Which of 10 crystals of space group C2/m has a minimum direct gap of 0.899 eV, within 0.100 eV? We calculate the minimum direct gap for one candidate at a time with LDA in CP2K.

The following table gives the volume per atom of the candidates, taken from earlier calculations.

| candidate | volume per atom (Å³) |
|---|---|
| CaZnO2 | 11.377 |
| Y6ScInN8 | 13.362 |
| Sc4Te3Se3 | 25.724 |
| MgP2O6 | 10.843 |
| Sc4GaN5 | 10.592 |
| Cd2Sn3O8 | 13.214 |
| Mg6ZnCdSe8 | 20.160 |
| MgAs2O6 | 11.931 |
| Ge3PbO8 | 10.006 |
| Mg2Sn3O8 | 12.178 |

Within crystals of space group C2/m, earlier results show that the minimum direct gap is mostly smaller when the volume per atom is larger. Candidates are chosen with this in mind.

The search begins with MgP2O6, which gives 5.302 eV.

The value is too high. Sc4Te3Se3, with a larger volume per atom of 25.724 Å³, comes next and gives 0.236 eV.

This is too low, so the next candidate has a smaller volume per atom: Mg6ZnCdSe8, with 20.160 Å³. It gives 0.440 eV.

We need a higher value and therefore a smaller volume per atom. The next candidate, Cd2Sn3O8 (13.214 Å³), yields 1.209 eV.

This is too high, so the next candidate has a larger volume per atom: Y6ScInN8, with 13.362 Å³. It gives 0.622 eV.

The earlier results narrow the wanted volume per atom to the range from 13.214 Å³ to 13.362 Å³. None of the candidates not yet computed lies inside it, so the search stops here. The result closest to 0.899 eV was that of Y6ScInN8, 0.622 eV.